## Searching over the biaxial strain in the (001) plane for a wanted volume per atom of Sc2InN3 (C2/m)

Our goal is a volume per atom of 11.996 Å³ for Sc2InN3 (C2/m), within 0.020 Å³, and the setting we can change is the biaxial strain in the (001) plane. We find it by running PET-MAD-S 1.6 calculations in UPET. Only the following settings are open to us for calculations: 0, +0.8, +1.6 and +2.4 %. Any answer must come from one of these.

The search starts at 0 %, where the result is 11.757 Å³. Let us use what we know from physics. The current value is too low, and stretching a crystal usually gives it more volume. That points us toward +1.6 %, and the calculation gives 12.009 Å³. This is close enough to the target of 11.996 Å³, so the search ends after two runs.